# Maximum gap near the Fermi level of nickel-doped crystals: screening for a target value

One candidate at a time, r2SCAN calculations in the unnamed plane-wave code are used to find which of 11 nickel-doped crystals reaches a maximum gap near the Fermi level of 1.547 eV, to within 0.050 eV.

Earlier calculations give the distance to the site's neighbours of all candidates. They are collected in the following table.

```
candidate  crystal structure                      defect  mean distance to neighbours (Å)
GeO2                    Pbcn  Ni-doped, cell of 24 atoms                           1.8775
CuPN2                  I-42d  Ni-doped, cell of 64 atoms                           2.0752
ZnAlInO4                Imma  Ni-doped, cell of 28 atoms                           1.9709
La3Au3Bi4              I-43d  Ni-doped, cell of 40 atoms                           2.9232
MgGeAs2                I-42d  Ni-doped, cell of 32 atoms                           2.2845
SnS                     Pnma  Ni-doped, cell of 32 atoms                           2.2179
LiAuF6                   R-3  Ni-doped, cell of 32 atoms                           1.7597
KFeSe2                  C2/c  Ni-doped, cell of 32 atoms                           2.3203
CdGeP2                 I-42d  Ni-doped, cell of 32 atoms                           2.2035
ZnAl2O4               spinel  Ni-doped, cell of 56 atoms                           1.9635
BaSrTi2O6                R3m  Ni-doped, cell of 40 atoms                           1.9264
```

Among nickel-doped crystals, earlier results indicate that a larger distance to the site's neighbours mostly goes with a smaller maximum gap near the Fermi level. The choice of candidates was guided by this.

Ni-doped BaSrTi2O6 is calculated first: 0.847 eV.

Below target, hence a candidate with a smaller distance to the site's neighbours: Ni-doped LiAuF6 (distance to the site's neighbours 1.7597 Å) gives 1.757 eV.

The target corresponds, by a straight line through the two latest results, to a distance to the site's neighbours of about 1.7982 Å. Ni-doped GeO2 is closest at 1.8775 Å. It gives 1.513 eV.

This crystal is the one sought, and the search ends here.